The band gap of RbKAu2 (Heusler) depends on the thickness of a film with (110) faces. Target: 1.091 eV, tolerance 0.030 eV. Each run is a PBE calculation in VASP 6.6.1. Results can be obtained only for 5.8, 8.7, 11.6 and 14.5 Å.

Start at 14.5 Å. Result: 0.513 eV. Run one was made at an extreme setting and came out too low. That leaves settings on one side only. 11.6 Å is next, with a result of 0.718 eV. Moving the right way, but not yet there. Next run: 8.7 Å. It gives 0.752 eV. Right direction, too small a step. We go on to 5.8 Å. Result: 1.085 eV. The run at 5.8 Å gives 1.085 eV. This is within tolerance. Done in four runs.